Task: among 9 crystals that contain gallium, find one with an effective electron mass of 0.51 mₑ, within 0.02 mₑ. Method: SCAN+rVV10. Program: VASP. One candidate per run.

Known values of band gap from earlier calculations are given in the table for each candidate.

| candidate | band gap (eV) |
|---|---|
| GaWBiO6 (P312) | 1.843 |
| AlGaPN (Pmc2_1) | 0.511 |
| AlGa2InO6 (Cm) | 2.759 |
| LaYGa2O6 (R32) | 4.549 |
| Ga4SbAs2P (P-42m) | 0.362 |
| AlGaInP3 (P3m1) | 1.457 |
| AlGaTe5 (I-4) | 1.387 |
| GaBN2 (P-4m2) | 3.567 |
| GaBiSeO6 (P312) | 1.871 |

Earlier results for crystals that contain gallium show a trend. Those with a larger band gap mostly have a larger effective electron mass. This guides the choice of candidates.

The search starts with GaBN2. Result: 0.46 mₑ. Below the target. Next candidate: LaYGa2O6, with a larger band gap of 4.549 eV. Result: 0.51 mₑ. This crystal is the one sought. The search ends.